The share of N replaced by C that brings ZrN (NiAs type) to a chosen density

This search looks for the share of N replaced by C that gives ZrN (NiAs type) a density of 7.076 g/cm³, within 0.040 g/cm³. Each run is a calculation with PBEsol in the unnamed code. The calculations could be run only at 0, 33.3, 66.7, 83.3 and 100 %.

At 33.3 %, the first calculation yields 7.171 g/cm³. The value is too high. One run cannot tell us the direction, so we try 83.3 % next. The result is 6.845 g/cm³. The runs at 33.3 % and 83.3 % bracket the target. A run at 66.7 %, in between, gives 6.950 g/cm³. The two neighbouring settings 33.3 % and 66.7 % enclose the target of 7.076 g/cm³. Yet neither result lands within the tolerance. There is no setting in between to try. The best available is 33.3 %, at 7.171 g/cm³. A linear estimate places the target near 48 %.